We seek the pressure that brings the lattice parameter c of BaSrSeO (P4/mmm) to 6.06 Å. The tolerance is 0.01 Å. Calculations use PBE in Quantum ESPRESSO. Calculations are available only at 0, 2, 4 and 6 GPa.

The search begins at 4 GPa, with a result of 6.13 Å. Because pressure usually shortens the lattice parameters, a result that is too high points to 6 GPa. That setting gives 6.06 Å. The result lies within the tolerance. The search ends after two runs.